Among 15 crystals that contain arsenic, a crystal with a density of 4.181 g/cm³ (tolerance 0.090 g/cm³) was sought. Each candidate was calculated in turn with WC in SIESTA.

For all candidates, the mean atomic mass was available beforehand, as listed below.

| candidate | structure | mean atomic mass (u) |
|---|---|---|
| Ga6Sb5As | Cm | 92 |
| Al3InAs4 | P-43m | 62 |
| Si3As4 | P-43m | 55 |
| Al2GaAsP2 | P3m1 | 43 |
| Ga3SbAs2 | P3m1 | 80 |
| Li4CuAsF3 | P6/mmm | 25 |
| AlIn3As4 | R3m | 84 |
| Ga2InAs2P | P3m1 | 73 |
| Mg3Pb2As2O2 | I4/mmm | 74 |
| AlGa2InAs2N2 | Pm | 57 |
| In5Sb4As | R3m | 114 |
| Cd2GeSnAs4 | I-4 | 89 |
| Ga2AgAsSeS | C222_1 | 72 |
| GaAs | zinc blende | 72 |
| Al2Ga2AsP3 | Pm | 45 |

Previous results for crystals that contain arsenic had shown that a higher mean atomic mass was mostly accompanied by a higher density, and the next pick was based on this.

1. The search started with Ga6Sb5As, which gave 5.432 g/cm³.
2. The value was above the target. Al3InAs4 followed, with a lower mean atomic mass of 62 u, and yielded 4.197 g/cm³.

This crystal fulfilled the target, 4.181 g/cm³, and the search ended after two runs.